Tuning the minimum direct gap of MgO (rock salt) through the thickness of a film with (110) faces

Our aim is a minimum direct gap of 2.01 eV for MgO (rock salt), within 0.01 eV, by choosing the thickness of a film with (110) faces. We find the right setting through PBEsol calculations done with VASP. All structures had first been relaxed with r2SCAN, and the calculations were then done on those structures. Only the following settings can be computed: 6, 10.4, 14.9 and 19.3 Å.

We begin at 19.3 Å, which gives 2.21 eV. Too high at the first, end-of-range setting. That leaves settings on one side only. The next, 10.4 Å, gives 2.12 eV.

The direction was right, but the target is not yet reached. Going on to 6 Å, we obtain 2.02 eV. This is within the tolerance, so the search ends here.